Goal: an ionisation energy of 2.840 eV, to within 0.100 eV. The candidates are 13 films that contain barium. r2SCAN calculations in VASP 6.6.1 are run for one at a time.

Earlier calculations give the band gap of each candidate. The table lists them.

| candidate | crystal structure | film | band gap (eV) |
|---|---|---|---|
| Ba3P4(010) | Fdd2 | 9.2 Å | 0.81 |
| BaH2(100) | Pnma | 6.6 Å | 3.07 |
| CsBaI3(010) | Pnma | 5.2 Å | 4.72 |
| BaSe(110) | rock salt | 9.3 Å | 2.32 |
| BaSrO2(11-20) | P-6m2 | 3.6 Å | 1.24 |
| Ba2PdO3(001) | Immm | 6.6 Å | 0.35 |
| Ba2PCl(11-20) | R-3m | 6.9 Å | 0.85 |
| Ba2TlPCl2(11-20) | P-6m2 | 6.6 Å | 0.30 |
| BaCdAsF(100) | P4/nmm | 4.4 Å | 1.09 |
| BaAg2SnS4(010) | I222 | 7.1 Å | 2.05 |
| BaS(11-20) | NiAs type | 8.7 Å | 2.57 |
| BaMoS4(001) | I4_1/a | 4.1 Å | 1.99 |
| Ba2YNbO6(110) | Fm-3m | 8.9 Å | 2.72 |

Among films that contain barium, a larger band gap mostly goes with a higher ionisation energy. Earlier results show this. We use it to pick the next candidate.

First up: BaH2(100), with an ionisation energy of 4.901 eV.

Above target, so the search turns to a smaller band gap. BaCdAsF(100) has 1.09 eV and gives 3.717 eV.

Too high. We move to a smaller band gap and pick Ba2PdO3(001) (0.35 eV). The result is 2.398 eV.

A straight line through the last two results puts the target at a band gap of about 0.60 eV. Of those left, Ba3P4(010) comes nearest, at 0.81 eV. It gives 2.786 eV.

Close enough. This is the crystal with a result near 2.840 eV, and no more candidates are needed.